Screening of crystals that contain arsenic for a target density

MACE-MPA-0 calculations in MACE 0.3.16 are used to identify, among 16 crystals that contain arsenic, a crystal whose density equals 7.568 g/cm³ within 0.200 g/cm³. One candidate is calculated at a time.

The following table gives the mean atomic mass of each candidate, which is known in advance.

\begin{tabular}{lrr}
\hline
candidate & structure & mean atomic mass (u) \\
\hline
Sr2Au2AsP & P-6m2 & 112.5 \\
Al3Ga2As4P & Imm2 & 55.1 \\
WMoAs2P2 & Cm & 81.9 \\
PdAs2 & Pa-3 & 85.4 \\
TaAs2 & C2/m & 110.3 \\
Sc2AsPO8 & I-4m2 & 27.0 \\
SrNiCuAs2 & I-4m2 & 71.9 \\
GaIn5As5N & Cm & 86.0 \\
OsAsP & Pmn2\_1 & 98.7 \\
Ga6Sb3AsP2 & P31m & 76.7 \\
PdAs2 & C2/c & 85.4 \\
Al2GaInAs3N & Amm2 & 59.7 \\
CoIrAsP & Pmm2 & 89.3 \\
CaRu2AsP & I4mm & 69.6 \\
AlGa2In9As12 & Cm & 87.5 \\
Ga3AlAs4 & Amm2 & 67.0 \\
\hline
\end{tabular}

The choice of candidates is guided by earlier results for crystals that contain arsenic, in which those with a higher mean atomic mass mostly show a higher density. The first candidate, AlGa2In9As12, yields a density of 5.146 g/cm³. A higher mean atomic mass is sought next because the value is too low, and Sr2Au2AsP, with a mean atomic mass of 112.5 u, gives 7.667 g/cm³. This crystal is therefore the one sought, and the search was ended after two runs.